To find a net spin moment per atom of 0.46 μB within 0.07 μB among 17 films with (010) faces, the candidates are calculated one by one with PBEsol in VASP 6.6.1.

The table below lists the density of states near the Fermi level of every candidate, taken from earlier calculations.

```
candidate         crystal structure                     film  DOS within 0.2 eV of the Fermi level (states/eV per atom)
CoCu5Pt(010)                     Cm                    6.5 Å                                                       0.75
NaMnH4(010)                    Cmmm                    6.8 Å                                                       0.21
Hf2VCN2(010)                   Imm2                    6.6 Å                                                       0.31
Zr2VN3(010)                    Immm                    8.9 Å                                                       0.55
CoNiRu(010)                  P2_1/m                    3.8 Å                                                       1.76
HfVO4(010)                     Cmmm                    6.6 Å                                                       0.30
VWSi3Ge(010)                   Amm2                    6.8 Å                                                       0.79
Al3CoNi(010)                   Imm2                    3.6 Å                                                       0.74
CoNiPt(010)                    Imm2                    8.9 Å                                                       1.29
Fe3CoNiPd(010)                   Cm                    7.2 Å                                                       1.00
NiCu2Pt(010)                     Cm                    5.3 Å                                                       1.05
NiCuRu(010)                    Imm2                    7.2 Å                                                       1.36
V3Mo3Se2O10(010)                  –  10 Å, Se at the surface                                                       0.78
FeCoB2(010)                  Pmc2_1                    3.9 Å                                                       0.93
Fe3Ni2(010)                    Fmmm                    3.8 Å                                                       1.15
FeCo2Ru(010)                      –   8 Å, Ru at the surface                                                       1.33
FeCoNi(010)                    Imm2                    7.0 Å                                                       1.20
```

Within films with (010) faces, earlier results link a higher density of states near the Fermi level to a larger net spin moment per atom in most cases. The candidates are chosen accordingly.

First, Fe3CoNiPd(010) is calculated, giving a net spin moment per atom of 1.84 μB. To bring the value down, the next candidate is NaMnH4(010), with a lower density of states near the Fermi level of 0.21 states/eV per atom. Its result is 0.47 μB. This crystal matches the target 0.46 μB, so the search stops here after two runs.